Runs with PBEsol in the unnamed plane-wave code are used to find the biaxial strain in the plane normal to [001] at which the shortest interatomic distance of MoS2 (P6_3/mmc) equals 2.366 Å within 0.001 Å. Calculations are available only at the following settings: -3, -2.4, -1.8, -1.2, -0.6 and 0 %.

Starting at 0 %, the run gives 2.380 Å. So far the result is too high. It is known that stretching a crystal usually moves its atoms apart. The search therefore continues with −0.6 % and obtains 2.377 Å.

Drawing a straight line through the last two results puts the target near −2.80 %. At the nearest setting, −3 %, the result is 2.363 Å. The linear estimate from the last two runs is about −2.49 %. We take −2.4 %, the nearest setting available, and obtain 2.366 Å. The search is complete, since the result now meets the target of 2.366 Å within the tolerance. It used four runs.